This entry finds the biaxial strain in the (100) plane at which the density of Ti2Al3Ru3 (P-4m2) reaches 6.761 g/cm³, within 0.006 g/cm³. Calculations with PBE in VASP 6.6.1 supply each value. Only the settings -1.6, -0.8, 0, +0.8 and +1.6 % are available for this search.

A first run at +0.8 % returns 6.782 g/cm³.

So far the result is too high, and stretching a crystal usually lowers its density. The next run therefore uses +1.6 % and yields 6.758 g/cm³.

This meets the target of 6.761 g/cm³ within the tolerance, so no further run follows.